The question addressed here is the biaxial strain in its plane needed for the band gap of CrGeTe3 (single layer) to reach 0.667 eV within 0.020 eV. It is answered by TPSS calculations run in VASP. Calculations are available only at 0, +1.2, +2.4 and +3.6 %.

The initial run is made at 0 % and gives 0.402 eV.
A value that is too low at the extreme setting of the range leaves only one direction open. The search continued with +1.2 % and obtained 0.542 eV.
A straight line through the last two runs reaches the target at about +2.3 %. The nearest available setting is +2.4 %, which gives 0.672 eV.
This meets the target 0.667 eV within the tolerance, and no further run is needed.